This section searches 14 crystals that contain gallium for one whose shear modulus is 61 GPa, within 4 GPa. Each candidate is calculated in turn with MACE-MPA-0 in MACE. The table below collects the formation energy of the candidates, as found in earlier calculations.

```
candidate           formation energy (eV/atom)
GaPt7 (Fm-3m)                            −0.24
GaIn5SbAs4P (Pm)                         −0.21
Al3Ga3AsP5 (P3m1)                        −0.51
AlGa5N6 (P31m)                           −0.69
GaIn2SbAs2 (I-4m2)                       −0.20
AlGaIn2O4 (P-6m2)                        −1.86
GaAlSb2 (F-43m)                          −0.17
AlGa5In2As8 (Cm)                         −0.32
Mn4AlGaB4 (Cmmm)                         −0.42
Mg2Sc2AlGaO8 (Pm)                        −3.04
Al2GaInN4 (P2/m)                         −0.46
Al2Ga6As7N (P3m1)                        −0.32
Ga7InAs8 (Pm)                            −0.33
AlGa3SbP3 (P3m1)                         −0.32
```

Since earlier results for crystals that contain gallium show that those with a higher formation energy mostly have a lower shear modulus, the formation energy of each candidate offered a guide to where its shear modulus would lie.

1. Al2GaInN4 is calculated first. Its shear modulus is 126 GPa.
2. This is above the target, and GaAlSb2 is chosen next for its higher formation energy of −0.17 eV/atom. It yields 26 GPa.
3. The last two results, joined by a straight line, point to a formation energy of about −0.27 eV/atom. Running GaPt7 (−0.24 eV/atom), the nearest remaining, gives 61 GPa.

The crystal therefore meets the condition, and no further candidates need to be checked.